Target: a density of 5.122 g/cm³, with a tolerance of 0.200 g/cm³. Candidates: 11 crystals of space group Pmm2. Each is calculated in turn with MACE-MPA-0 in MACE.

The mean atomic masses of all candidates are available beforehand and listed here:

| candidate | mean atomic mass (u) |
|---|---|
| In3Ni3Sn2 | 95 |
| SnPb7 | 196 |
| TaCo8NiMo2 | 75 |
| Zn2Cd2Te2SeS | 90 |
| Ba2LaInCu2O7 | 59 |
| Ti2Al3Rh | 47 |
| TiTaSi2 | 71 |
| TaFePb2O6 | 75 |
| Al3SbAsP3 | 46 |
| Mg2Zn2Te3Se | 80 |
| Al3B3AsP5 | 29 |

Earlier results for crystals of space group Pmm2 point to a trend. A higher mean atomic mass mostly comes with a higher density, so we pick candidates accordingly.

1. For Al3SbAsP3, the first crystal calculated, the density is 3.327 g/cm³.
2. That's too low, so next is a crystal with a higher mean atomic mass: Mg2Zn2Te3Se, at 80 u. It gives 4.380 g/cm³.
3. The linear estimate from the last two results points to a mean atomic mass near 104 u. The nearest remaining crystal is In3Ni3Sn2 (95 u), which gives 7.559 g/cm³.
4. From the last two results, a linear estimate places the target at a mean atomic mass of about 84 u. Among the candidates left, Zn2Cd2Te2SeS with 90 u is nearest. It gives 5.201 g/cm³.

This is the crystal we were looking for, so the search ends here.